Selecting from crystals that contain niobium by target mean nearest-neighbour distance

Target: a mean nearest-neighbour distance of 2.45 Å, within 0.03 Å, among 13 crystals that contain niobium. Each candidate is calculated in turn using PBE in VASP.

Listed below is the mean atomic mass of each candidate, known beforehand.

\begin{tabular}{lr}
\hline
candidate & mean atomic mass (u) \\
\hline
ZrHfNbCN2 (Pmmn) & 67 \\
Y4NbBi2SbSe14 (C2/m) & 95 \\
K2TaNbO6 (P-31c) & 45 \\
TaNbO5 (Cmmm) & 51 \\
YNbO4 (P-4m2) & 41 \\
TaNb3N4 (Pmm2) & 64 \\
Nb3VCN3 (Pmm2) & 48 \\
Ta3NbAsP3 (Cm) & 100 \\
TiNb3Ru5W (Pm) & 102 \\
Cs3NbAl2B3 (P-62m) & 64 \\
ScNbH2 (Pmmm) & 35 \\
TaNb2WP4 (R3m) & 84 \\
Ta2NbWS8 (P2/m) & 75 \\
\hline
\end{tabular}

For crystals that contain niobium, earlier data link a higher mean atomic mass to a larger mean nearest-neighbour distance in most cases, and this steers the selection.

1. A first calculation, for TaNbO5, gives 1.92 Å.
2. The last result is too low, so a crystal with a higher mean atomic mass comes next: Y4NbBi2SbSe14, at 95 u. It gives 2.75 Å.
3. A linear estimate from the last two results places the target near a mean atomic mass of 79 u. The closest remaining candidate is Ta2NbWS8, at 75 u, which gives 2.42 Å.

That matches the target of 2.45 Å within the tolerance, so this is the crystal looked for, found after three runs.